This page records a search among 11 films with (010) faces that contain arsenic for an electron affinity of 4.25 eV, with a tolerance of 0.04 eV. Each candidate is calculated in turn with PBEsol in GPAW 26.7.0. Earlier calculations give the following band gaps for the candidates.

```
candidate         crystal structure    film  band gap (eV)
Al6SbAsP4(010)                   Cm  17.9 Å           0.51
AlIn4As2P3(010)                  Cm   4.2 Å           1.69
Al2In3SbAs4(010)                 Cm   4.3 Å           1.53
Ga4InSb2As3(010)                 Cm   4.2 Å           1.25
IrAs2(010)                   P2_1/c   6.1 Å           0.41
GaIn3As4(010)                    Cm   8.5 Å           0.93
Ga3SbAs2(010)                  Imm2  12.3 Å           0.55
AlGa2As3(010)                    Cm   6.0 Å           0.19
AlIn2Sb2As(010)                Imm2  13.3 Å           0.49
Ga5Sb4As(010)                    Cm   4.3 Å           1.02
AlIn2As3(010)                  Imm2  18.9 Å           0.74
```

The choice is guided by earlier results for films with (010) faces that contain arsenic, in which candidates with a larger band gap mostly have a smaller electron affinity.

Starting with Ga4InSb2As3(010), the result is 3.79 eV. The value falls short of the target, which points to a smaller band gap. The next candidate is AlIn2As3(010), with 0.74 eV, giving 4.23 eV. That matches the target of 4.25 eV, and the search stops after two runs.